For LiRh2As (Heusler), the pressure that brings the minimum optical phonon frequency to 184.04 cm⁻¹ within 1.00 cm⁻¹ was sought through calculations with optB88-vdW in VASP 6.6.1. No settings other than 0, 3, 6 and 12 GPa can be used in the calculations.

Initially, a value of 156.57 cm⁻¹ was obtained at 0 GPa. Since the first run, at the outermost setting, gave too low a value, only one direction was left open. Accordingly, 3 GPa was examined next, and 163.76 cm⁻¹ was obtained. According to a straight line through the two latest results, the target lies at about 11.5 GPa. At 12 GPa, the nearest possible setting, 183.72 cm⁻¹ was obtained. As this falls within the tolerance, no further settings were examined.